## Selecting from crystals of four elements by entropy at 298 K

The question is which of 12 crystals of four elements has an entropy at 298 K of 25.5 J/(K·mol of atoms). A tolerance of 0.7 J/(K·mol of atoms) is allowed. Each candidate is calculated one at a time with PET-OMAD-S in UPET 0.3.1. We already know the mean atomic mass of every candidate. The table lists these values.

```
candidate    structure  mean atomic mass (u)
YSc3Ni4Bi4       P-43m                   108
Al2GaAsP2        I-4m2                    43
LiMgCdPd         F-43m                    63
Hf2TiC2N         P-3m1                    74
AlGaIn2N4        P-42m                    48
ZrHfSi2O8        I-4m2                    38
BeCdTeSe          Pmm2                    82
Sc2GaInN4         R-3m                    41
ZnCu2GeS4        I-42m                    49
Ca2MgCd3Sb4         Cm                    93
TiAlIrRu         F-43m                    92
SrCaCu4Si4        Cmmm                    49
```

For crystals of four elements, mean atomic masses and entropies at 298 K mostly rise together in earlier results. So a higher mean atomic mass points to a higher entropy at 298 K. The choice follows this rule.

The first calculation is for Ca2MgCd3Sb4. It yields 43.4 J/(K·mol of atoms).

This is too high. So a crystal with a lower mean atomic mass comes next. That is Al2GaAsP2, with a mean atomic mass of 43 u. It gives 25.7 J/(K·mol of atoms).

This crystal is the one we were looking for. The search ends.